This page tracks a search among 11 point defects in crystals that contain selenium. The goal is a change in volume per atom of 1.275 %, give or take 0.100 %. Candidates are calculated one by one with r2SCAN+D3(BJ) in VASP 6.6.1. For each candidate, the distance to the site's neighbours is known from earlier calculations. The table lists these values.

```
candidate   crystal structure                      defect  mean distance to neighbours (Å)
Se                     P3_221   P-doped, cell of 27 atoms                           2.3275
W3MoTe4Se4                 Pm                      25% Br                           2.6093
Ta2Se                  P4/nmm  Nb-doped, cell of 24 atoms                           2.7818
In8TeSe6S                  Cm                    12.5% Zn                           2.4982
HfPtSe2S2                  Pm   P-doped, cell of 24 atoms                           2.5670
Ga3Se2S                  P3m1   P-doped, cell of 36 atoms                           2.2921
ZrSnSe2S2                P3m1                    12.5% Cl                           2.6965
ZrHf2Se4S2                 Cm   N-doped, cell of 27 atoms                           2.0463
MoTeSe                     Pm  Br-doped, cell of 24 atoms                           2.7243
Mo2TeSe3                 P3m1  In-doped, cell of 24 atoms                           2.8018
HfTaSnSe6                P3m1  Al-doped, cell of 36 atoms                           2.5607
```

Among point defects in crystals that contain selenium, a larger distance to the site's neighbours mostly goes with a larger change in volume per atom. This comes from earlier results. It helps us pick the next candidate.

Candidate 1 is Al-doped HfTaSnSe6. It gives −1.849 %. The value falls short. In-doped Mo2TeSe3 has a larger distance to the site's neighbours, namely 2.8018 Å. We calculate it and get 2.596 %. A linear estimate from the last two points suggests a distance to the site's neighbours near 2.7301 Å. The closest remaining crystal is Br-doped MoTeSe, at 2.7243 Å. The result is 1.250 %. This is the crystal the search was after. It took three runs to find it.